We want to find the biaxial strain in the (110) plane at which the in-plane stress of Ir (fcc) reaches −26.152 GPa, within 2.000 GPa. We answer this with calculations using MEAM in LAMMPS. The runs are limited to -3, -1.5, +1.5 and +3 %.

We start at +1.5 %. The result is 11.029 GPa. The result was too high, so the setting had to change. From physics, more stretching needs more tensile stress. This points to −1.5 %, which gave −12.390 GPa. Fitting a straight line to the last two runs, we expect the target at about −3.3 %. We run at −3 %, as close as we can get. The result is −25.396 GPa. This is within the tolerance, and the search is finished.